We seek the pressure for which the volume per atom of NiSi2 (fluorite) equals 12.8 Å³ within 0.1 Å³. The calculations are done with PBEsol using VASP 6.6.1. Runs were possible only at the settings 0, 3, 6 and 9 GPa.

We begin at 6 GPa. The result is 12.6 Å³. The result so far is too low. It is known that pressure lowers the volume per atom. The next run therefore uses 0 GPa. It gives 13.1 Å³. The last two runs suggest, on a straight line, a setting of about 3.6 GPa. The closest available choice is 3 GPa, which gives 12.8 Å³. This is close enough to the target value of 12.8 Å³. The search therefore ends.